# Crystals of space group Fm-3m that contain nickel: screening by density of states near the Fermi level

The aim is to find which of 9 crystals of space group Fm-3m that contain nickel has a density of states near the Fermi level of 1.114 states/eV per atom, within 0.030 states/eV per atom. The density of states near the Fermi level is calculated for one candidate at a time with PBEsol in VASP.

Values of volume per atom from earlier calculations are available for all candidates and are given below.

```json
[
  {"candidate": "Fe3Ni", "volume per atom (Å³)": 11.1},
  {"candidate": "Sr2NiMoSe6", "volume per atom (Å³)": 23.2},
  {"candidate": "Ni7Au", "volume per atom (Å³)": 11.3},
  {"candidate": "AlNi3", "volume per atom (Å³)": 11.0},
  {"candidate": "Ni7Sb", "volume per atom (Å³)": 11.4},
  {"candidate": "Ba2NiWSe6", "volume per atom (Å³)": 23.9},
  {"candidate": "TaNi3", "volume per atom (Å³)": 12.1},
  {"candidate": "In2Ni6C", "volume per atom (Å³)": 11.7},
  {"candidate": "CoNi7", "volume per atom (Å³)": 10.4}
]
```

For crystals of space group Fm-3m that contain nickel, a larger volume per atom has in earlier results usually been accompanied by a lower density of states near the Fermi level. The next candidate was selected accordingly.

The search begins with CoNi7, which gives 1.562 states/eV per atom.

To lower the result, a candidate with a larger volume per atom is selected: TaNi3 (12.1 Å³), giving 1.112 states/eV per atom.

Its value lies within the tolerance, and it is thus the crystal sought.